Using BLYP in SIESTA 5.4.2, I went through 8 crystals that contain indium one at a time to find one with a minimum direct gap of 0.766 eV, allowing 0.080 eV. Before these runs, the structures had already been relaxed with PBEsol. For every candidate the mean atomic mass was already available, as listed below.

| candidate | mean atomic mass (u) |
|---|---|
| YSc3In3N7 (R3m) | 48 |
| Sc2AlInN4 (Cm) | 36 |
| Al2GaInO6 (P-6m2) | 33 |
| Al3InO6 (Cm) | 29 |
| Y2GaInO6 (P-6m2) | 46 |
| Sc3In2N5 (I4/mmm) | 43 |
| Sc2GaInO6 (P-6m2) | 37 |
| In2CdSe4 (spinel) | 94 |

Earlier results for crystals that contain indium showed that those with a higher mean atomic mass mostly had a smaller minimum direct gap, so I used that to guide the choice. The search began with Y2GaInO6, for which I got 2.686 eV. The result was above the target, so the next candidate needed a higher mean atomic mass. I chose In2CdSe4 (94 u), which gave 0.340 eV. The result was below the target, so the next candidate needed a lower mean atomic mass. I chose YSc3In3N7 (48 u), which gave 1.397 eV. After three runs, I stopped the search with nothing found. The target was 0.766 eV. The results and the search rule put the wanted mean atomic mass between 48 u and 94 u, and no candidate left untried had a mean atomic mass there. The nearest we got was In2CdSe4, with 0.340 eV.